TiMoN2 (P-6m2): volume per atom against pressure

Runs with PBE in VASP 6.6.1 are used to find the pressure at which TiMoN2 (P-6m2) reaches a volume per atom of 9.666 Å³. A deviation of up to 0.010 Å³ is accepted. Calculations can be done for 0, 3, 6 and 9 GPa and for no other setting.

A run at 0 GPa comes first. It gives 9.944 Å³. The value so far is too high. We know that pressure lowers the volume per atom. This points to 6 GPa as the next setting. It gives 9.758 Å³. A straight line through the last two runs reaches the target at about 9.0 GPa. The nearest available setting is 9 GPa. It gives 9.671 Å³. This falls within the tolerance of the target value, 9.666 Å³. The search ends after three runs.